Among 13 films with (110) faces, a crystal with an ionisation energy of 4.419 eV, within 0.100 eV, is sought. Candidates are calculated one after another with HSEsol, using VASP 6.6.1. Prior to these calculations, the structures had been relaxed with PBE. The following table gives, for each candidate, the band gap taken from earlier calculations.

| candidate | crystal structure | film | band gap (eV) |
|---|---|---|---|
| CdPdO2(110) | Pmna | 3.5 Å | 1.9 |
| SiO2(110) | C222_1 | 13.1 Å | 3.2 |
| InAs(110) | zinc blende | 13.1 Å | 1.0 |
| LiGaTe2(110) | I-42d | 9.1 Å | 2.6 |
| SnS(110) | Pnma | 3.8 Å | 1.5 |
| TiPtSi(110) | half-Heusler | 8.3 Å | 0.5 |
| LiAgF2(110) | Pmn2_1 | 8.5 Å | 3.2 |
| GeSe2(110) | I-42d | 12.9 Å | 2.3 |
| Hf2Sn3O10(110) | – | 7 Å, Hf at the surface | 3.1 |
| ScAlN2(110) | P4/mmm | 6.5 Å | 2.3 |
| InN(110) | zinc blende | 3.6 Å | 2.0 |
| AlP(110) | zinc blende | 7.8 Å | 2.1 |
| HgTe(110) | zinc blende | 9.4 Å | 1.1 |

The choice of the next candidate is guided by earlier results for films with (110) faces, in which a larger band gap is mostly accompanied by a higher ionisation energy. The first crystal taken up is InAs(110), and its ionisation energy is found to be 5.304 eV. To bring the result down, a candidate with a smaller band gap is needed. The next calculation is for TiPtSi(110), with a band gap of 0.5 eV, and gives 4.518 eV. The result matches the target of 4.419 eV within the tolerance, so this crystal is the one sought, found after two runs.